To find a density of 6.697 g/cm³ within 0.100 g/cm³ among 12 crystals that contain germanium, candidates are calculated one at a time with PET-MAD-S 1.6 in UPET. For all candidates, the mean atomic mass is known beforehand and listed below.

| candidate | structure | mean atomic mass (u) |
|---|---|---|
| MgGeP2 | Pna2_1 | 39.72 |
| Ge5C | P-62m | 62.53 |
| Hf2Ge3SnN8 | Pm | 57.55 |
| LaGe2 | I4_1/amd | 94.72 |
| Li2GeF6 | P321 | 22.28 |
| Ti6Ni16Ge7 | Fm-3m | 59.82 |
| Si5Ge8Sn3 | Pmm2 | 67.35 |
| Ge3N4 | P6_3/m | 39.13 |
| Ge3Sn3N8 | C2 | 49.01 |
| GeBiSbTe4 | C2/m | 130.54 |
| GeSb2Te2Se2 | Imm2 | 104.18 |
| Ge3C | P3m1 | 57.48 |

For crystals that contain germanium, earlier results indicate that the density is mostly higher where the mean atomic mass is higher. This guides the choice.

1. The first candidate, Ti6Ni16Ge7, gives 7.982 g/cm³.
2. Since the result is too high, we turn to a lower mean atomic mass and take Ge3N4 (39.13 u). It gives 5.279 g/cm³.
3. The straight line through the last two results reaches the target near a mean atomic mass of 49.98 u. The nearest candidate left is Ge3Sn3N8 (49.01 u), with 6.226 g/cm³.
4. From the last two results, a straight line suggests a mean atomic mass of about 53.92 u. Ge3C, with 57.48 u, is nearest among the rest and gives 5.602 g/cm³.
5. Against the rule of thumb, Ge3C moved the result away from the target. The mean atomic mass is evidently not the only factor, and the search goes on. A higher mean atomic mass should raise the result, so Hf2Ge3SnN8 (57.55 u) is calculated next, giving 6.598 g/cm³.

The search therefore ends here, with this crystal as the one sought.